The aim was to identify which of 10 crystals that contain gallium had a minimum direct gap of 4.73 eV within 0.20 eV. Candidates were calculated one after the other with G0W0@PBE in VASP. All calculations used structures previously relaxed with PBEsol.

For all candidates, the mean atomic mass was available beforehand and is listed below.

\begin{tabular}{lr}
\hline
candidate & mean atomic mass (u) \\
\hline
Ga5InAs3P3 (Cm) & 65 \\
AlGa2Sb3 (I-4m2) & 89 \\
GaAl3N4 (P-43m) & 26 \\
Li2GaRhO4 (P-3m1) & 31 \\
AlGaPN (Cm) & 35 \\
LiGaS2 (P-3m1) & 35 \\
GaBAs2 (P-4m2) & 58 \\
Ga6AsP5 (P3m1) & 54 \\
ScGaO3 (P6\_3/mmc) & 33 \\
AlGaB2N4 (Cm) & 22 \\
\hline
\end{tabular}

Candidates were chosen according to earlier findings for crystals that contain gallium, in which a higher mean atomic mass mostly accompanied a smaller minimum direct gap.

The search started with LiGaS2 and obtained 3.13 eV.

The value lay below the target, and the search moved to a lower mean atomic mass. The candidate AlGaB2N4, with a mean atomic mass of 22 u, gave 5.47 eV.

From a straight line through the two latest results, the target was expected near a mean atomic mass of 26 u. We therefore calculated GaAl3N4, with 26 u, and obtained 4.76 eV.

The search among crystals ended here, as this candidate matched the target within the tolerance.